Among 14 crystals of space group R3m, I am looking for one with a mean nearest-neighbour distance of 2.22 Å, within 0.02 Å. I calculate the mean nearest-neighbour distance one candidate at a time with PBEsol in the unnamed code. The candidates are listed below with their known values of mean atomic mass.

| candidate | mean atomic mass (u) |
|---|---|
| ZnSiSb2 | 84.25 |
| GaIn6P7 | 69.68 |
| Si6GeC | 31.64 |
| GaInSb2 | 107.02 |
| CoNi2Pd4Pt | 99.63 |
| AlGa4P4N | 44.38 |
| HfMoC | 95.48 |
| CsGeCl3 | 62.38 |
| Ge11Sn3 | 82.50 |
| CdGeAsP | 72.73 |
| Cd5Te4Se | 115.14 |
| Al3In2AsP4 | 50.94 |
| In4SbP3 | 84.25 |
| Ge4PbC5 | 55.78 |

Among crystals of space group R3m, earlier results show that a higher mean atomic mass mostly goes with a larger mean nearest-neighbour distance. I let this guide which candidate to try.

1. First I calculated In4SbP3, and the mean nearest-neighbour distance is 2.57 Å.
2. The value is above the target. I therefore chose AlGa4P4N, with its lower mean atomic mass of 44.38 u, and got 2.23 Å.

This crystal meets the target of 2.22 Å, and I stopped the search here.